The aim is to find, among 11 crystals that contain tin, one with a density of states at the Fermi level of 0.592 states/eV per atom to within 0.030 states/eV per atom. Each candidate is calculated in turn with PBEsol in CP2K. Earlier calculations give the volume per atom of each candidate:

| candidate | structure | volume per atom (Å³) |
|---|---|---|
| GeSn | wurtzite | 29.86 |
| ZrSiSnC | P3m1 | 19.18 |
| GeSn | zinc blende | 29.92 |
| NbSiSnC | P3m1 | 18.48 |
| RhSn | NiAs type | 19.79 |
| Ni2AgSn | Heusler | 14.52 |
| La2In3Sn2Pb | Pmmm | 27.51 |
| SiSnPbC | P3m1 | 22.83 |
| GeSn | C2/m | 23.85 |
| HfSiSnC | P3m1 | 18.92 |
| Ni2AuSn | Heusler | 14.56 |

For crystals that contain tin, earlier results link a larger volume per atom to a lower density of states at the Fermi level in most cases. Candidates are picked with this in mind.

1. The calculation for SiSnPbC, the first candidate, yields a density of states at the Fermi level of 0.311 states/eV per atom.
2. Since the value is below the target, we turn to HfSiSnC, with a smaller volume per atom of 18.92 Å³. It returns 0.680 states/eV per atom.
3. From the last two results, a linear estimate points to a volume per atom of roughly 19.85 Å³. Among those left, RhSn is closest with 19.79 Å³. It returns 0.421 states/eV per atom.
4. To raise the value, the next candidate has a smaller volume per atom. This is ZrSiSnC at 19.18 Å³, giving 0.582 states/eV per atom.

That meets the target of 0.592 states/eV per atom within the tolerance. The search ends here, after four runs.